# A crystal with a chosen degree of spin polarisation near the Fermi level among crystals of space group P2/m

We look for a crystal among 11 crystals of space group P2/m with a degree of spin polarisation near the Fermi level of 43.0 %. A result within 2.0 % counts. Each candidate is calculated on its own with PBE+D3(BJ) in GPAW.

We already have the mean nearest-neighbour distance for each candidate from earlier calculations. Here they are.

| candidate | mean nearest-neighbour distance (Å) |
|---|---|
| VAlSe4 | 2.485 |
| HfVS4 | 2.416 |
| HfVSe4 | 2.552 |
| VBiTe4 | 2.754 |
| VPtTe4 | 2.690 |
| VPtSe4 | 2.507 |
| VPtSe2S2 | 2.431 |
| VSbSe4 | 2.540 |
| NbVSe4 | 2.516 |
| VPtS4 | 2.377 |
| TaVTe4 | 2.718 |

For crystals of space group P2/m, earlier results show that the mean nearest-neighbour distance and the degree of spin polarisation near the Fermi level mostly move in opposite ways. So a larger mean nearest-neighbour distance points to a lower degree of spin polarisation near the Fermi level. I chose candidates with this in mind.

Our first candidate is VPtS4, with a calculated degree of spin polarisation near the Fermi level of 75.5 %. The result is above the target. The next candidate should have a larger mean nearest-neighbour distance. We choose VSbSe4, at 2.540 Å. It gives 42.6 %. The value is close enough to 43.0 %. This crystal is the answer.